**Strain along [001] under uniaxial stress and the transverse strain of InBi (P4/nmm)**

For InBi (P4/nmm), which strain along [001] under uniaxial stress gives a transverse strain of 0.4 %, within 0.1 %? Each run is a PBE+D3(BJ) calculation in CP2K 2026.2. Only the following settings are available: -2.4, -1.2, +1.2 and +2.4 %.

The search begins at +2.4 %, with a result of -0.7 %. Because a crystal that is stretched in one direction usually shrinks across it and the current value is too low, the next setting to try is -1.2 %. This yields 0.4 %. That meets the tolerance, and the search stops after two runs.